At which biaxial strain in the (110) plane does LiCl (rock salt) have a mean nearest-neighbour distance of 2.568 Å, within 0.003 Å? We answer this question with r2SCAN calculations in VASP. Only the settings -2, -1, 0, +1 and +2 % are open to us for calculations.

We start at 0 % and obtain 2.555 Å.

The current value is too low, and stretching a crystal usually moves its atoms apart. The next setting is therefore +2 %. It returns 2.568 Å.

This lies within the tolerance of the target, so the search ends after two runs.